### Searching crystals that contain gallium for a target band gap

Among 17 crystals that contain gallium, which one comes to a band gap of 3.88 eV, within 0.20 eV? To find out, HSE06 calculations are run in the unnamed code, one crystal at a time. Structural relaxation was done first, with PBEsol, and the calculations here were run on the resulting structures.

The table below gives the known mean atomic mass of each candidate.

```
candidate,structure,mean atomic mass (u)
GaIr3Ge2,P6/mmm,131.94
ScAl2GaO6,I-42m,26.46
YScGa2SbN5,Imm2,46.51
MgGaInO4,R3m,38.98
Ga2HgSe2,R-3m,99.60
AgGaS2,I-42d,60.43
Al2Ga3InAs4P2,Cm,61.63
Al3Ga2In4Sb3As6,Cm,83.03
La2AlGaO6,R-3,47.05
Ga3Sb2P,I-4m2,80.61
Mn3Ga,P6_3/mmc,58.63
Ga2O3,R-3c,37.49
AlGaO3,Cm,28.94
AlGaIn2N4,P2_1,47.80
AlGaBi2,R3m,128.67
AlGa2As3,I-4m2,65.20
GaSb3P4,Cm,69.86
```

Earlier results for crystals that contain gallium show that those with a higher mean atomic mass mostly have a smaller band gap. This guides the choice of the next candidate.

First calculated: Ga2HgSe2, giving 1.76 eV. That is below the target, so the next candidate has a lower mean atomic mass: AlGa2As3, at 65.20 u. It gives 1.78 eV. Since the value lies below the target, we take AlGaO3, whose mean atomic mass is lower at 28.94 u. Its result is 5.04 eV. The linear estimate from the last two results is a mean atomic mass of about 41.84 u. The closest remaining candidate is MgGaInO4 (38.98 u). It gives 3.71 eV. Since this lies within the tolerance, the search ends with this crystal.